Our task is to find, among 9 crystals that contain nickel, a crystal with a formation energy of -0.72 eV/atom, within 0.10 eV/atom. Each candidate is calculated in turn with PBEsol, using VASP 6.6.1.

Before starting, we list the mean nearest-neighbour distance of each candidate, which is known from earlier calculations.

| candidate | structure | mean nearest-neighbour distance (Å) |
|---|---|---|
| Ni2Rh3Ru | C2/m | 2.58 |
| Ba2NiB6O12 | R-3 | 1.52 |
| BaY2NiO5 | Immm | 2.19 |
| Fe2CoNi4Pd | Pmmm | 2.46 |
| NbAl2Ni9 | P4/mmm | 2.49 |
| FeNiPdPt | Pmmm | 2.62 |
| Fe9Co5Ni2 | P4/mmm | 2.42 |
| HfNi4As2 | P4_2/mnm | 2.39 |
| Co3NiRuSi10 | Imm2 | 2.31 |

For crystals that contain nickel, earlier results suggest that the mean nearest-neighbour distance and the formation energy tend to rise together: a larger mean nearest-neighbour distance mostly comes with a higher formation energy. This helps us choose among the candidates.

Our first choice is Ni2Rh3Ru, for which we obtain 0.08 eV/atom.

This is too high, so a crystal with a smaller mean nearest-neighbour distance is chosen next: Co3NiRuSi10, with a mean nearest-neighbour distance of 2.31 Å. It gives -0.52 eV/atom.

A linear estimate from the last two results places the target near a mean nearest-neighbour distance of 2.22 Å. Among those left, BaY2NiO5 comes closest with 2.19 Å, and the calculation gives -2.82 eV/atom.

So the search comes to an end without finding the crystal. If the guiding rule holds, its mean nearest-neighbour distance ought to lie between 2.19 Å and 2.31 Å, and the results gathered so far agree with that, but no candidate we have not yet tried has a mean nearest-neighbour distance in this range. The closest value we obtained was -0.52 eV/atom, for Co3NiRuSi10.